**A scan over the biaxial strain in the (110) plane to reach a wanted band gap for Zr2HfTiO8 (I-42m)**

Our aim is a band gap of 3.41 eV for Zr2HfTiO8 (I-42m), within 0.01 eV. The setting to vary is the biaxial strain in the (110) plane, and each run is a PBE calculation in Quantum ESPRESSO. The geometries used here come from an earlier relaxation with PBEsol. Runs can be done at -3, -2, -1 and 0 %, but not at any setting in between or beyond.

A first calculation at 0 % yields 3.50 eV. The value from the first run, taken at one end of the settings, is too high. Settings on one side are all that is left to try. Next comes −2 %, giving 3.43 eV. A linear estimate from the last two runs points to about −2.6 %. We use −3 %, the nearest setting we can run, and obtain 3.41 eV. That is close enough to the target of 3.41 eV, so the search ends after three runs.

Here is the full list of runs, kept in the order in which we made them.

```
strain (%),band gap (eV)
0,3.50
-2,3.43
-3,3.41
```